Locating a crystal with a specified longitudinal speed of sound among crystals that contain nickel

This search aimed to find, among 10 crystals that contain nickel, one whose longitudinal speed of sound came within 0.1 km/s of 5.7 km/s. Each candidate was calculated in turn with PET-OMat-S using UPET.

For all candidates, the mean atomic mass had already been established. It is listed below.

| candidate | mean atomic mass (u) |
|---|---|
| Fe7Ni2W (Amm2) | 69.21 |
| FeNi2 (I4/mmm) | 57.74 |
| Fe2CoNi (P2/m) | 57.33 |
| Co2NiPd (P2_1/m) | 70.74 |
| V3Ni4Si (Pm) | 51.96 |
| CoNiPtRu (Pmm2) | 103.44 |
| Ni2PdPt2 (Cm) | 122.79 |
| NiAgAsBr (R3m) | 80.35 |
| NiPdPt2Ir4Si8 (Cm) | 96.80 |
| CoNi2RuSi8 (P4/mmm) | 41.84 |

Earlier results for crystals that contain nickel showed that those with a higher mean atomic mass mostly had a lower longitudinal speed of sound, and this guided the choice of candidates.

The search began with Fe7Ni2W, which gave 5.1 km/s. To bring the value up, the search moved to a lower mean atomic mass: V3Ni4Si, with 51.96 u, gave 5.9 km/s. Based on a linear estimate from the last two results, the target corresponded to a mean atomic mass of about 56.27 u. Next came Fe2CoNi, the nearest remaining candidate (57.33 u), which gave 5.6 km/s. This was the crystal that had been sought, and the search ended there.